The task is to find, among 15 crystals that contain nitrogen, one with a band gap of 2.8 eV, within 0.1 eV. Candidates are calculated one by one with LAK in VASP.

The table lists the mean nearest-neighbour distance of each candidate from earlier calculations.

```
candidate   structure  mean nearest-neighbour distance (Å)
Sc2Hf2InN5       R-3m                               2.2779
Zr2NbCN2         Imm2                               2.2612
Sc6AsN5          P31m                               2.1559
NbN         NiAs type                               2.2314
Ge3N4           Fd-3m                               1.9442
Si2GeN4        P2_1/m                               1.7470
ZrHfN2         P4/mmm                               2.2923
TaMoN2       P6_3/mmc                               2.2030
NaNO3            R-3c                               1.4777
Y2ScN3           Immm                               2.3664
Li5MoAs2N      P4/mmm                               2.2389
YSc2N3         I4/mmm                               2.2468
CrN            I4/mmm                               2.0971
YAl2N3           P3m1                               1.9510
TaMo3N4         P-3m1                               2.1874
```

We rely on a trend seen in crystals that contain nitrogen. There, the band gap is mostly smaller when the mean nearest-neighbour distance is larger. The trend applies only to crystals that contain nitrogen. Li5MoAs2N is calculated first and gives 0.0 eV. Below target. We move to a smaller mean nearest-neighbour distance and calculate Si2GeN4, at 1.7470 Å. This gives 4.4 eV. A straight line through the two latest results hits the target at a mean nearest-neighbour distance of roughly 1.9259 Å. The best match left is Ge3N4 with 1.9442 Å. Its value is 2.8 eV. Its result meets the target of 2.8 eV. This crystal is the answer.